## Finding a wanted effective hole mass among crystals that contain beryllium

The aim is to find, among 9 crystals that contain beryllium, a crystal whose effective hole mass is 0.150 mₑ within 0.005 mₑ. We use PBEsol in GPAW with local orbitals and calculate one candidate at a time. All calculations start from structures relaxed with r2SCAN. For each candidate the band gap is already known from earlier calculations:

| candidate | band gap (eV) |
|---|---|
| Be2SeS (I-42d) | 3.68 |
| Be2SiGeAsP3 (P1) | 0.73 |
| Be2SiGeAs4 (I-4) | 0.60 |
| Be2SiGeAs3P (P1) | 0.63 |
| Be4Te3Se (P-4m2) | 2.87 |
| Be2SiGeAs2P2 (P1) | 0.67 |
| Be2SiSnSbAs3 (P1) | 0.31 |
| Be2SiSnAs4 (I-4) | 0.65 |
| Be2SiGeP4 (I-4) | 0.84 |

Among crystals that contain beryllium, a larger band gap has in earlier results mostly gone with a larger effective hole mass, and we use this to pick the next candidate.

1. First we calculate Be4Te3Se and obtain 0.295 mₑ.
2. We need a lower value, so we choose Be2SiGeP4 with its smaller band gap of 0.84 eV. It gives 0.273 mₑ.
3. The result is above the target. Next is Be2SiSnSbAs3, with a smaller band gap of 0.31 eV, which gives 0.153 mₑ.

The search ends here, since this crystal is the one sought.